The task is to find the biaxial strain in the (0001) plane at which Zr4Ge3Sn (P3m1) has a density of 6.75 g/cm³, within 0.01 g/cm³. I use PBEsol in GPAW for the calculations. For this exercise, runs are possible at -1.2, 0, +1.2 and +2.4 % only.

My first run, at 0 %, gives 6.83 g/cm³.

The value so far is too high. Since stretching a crystal usually lowers its density, I know which side to search on, and I try +1.2 % next. It gives 6.75 g/cm³. This is within the tolerance of the target, so I stop here after two runs.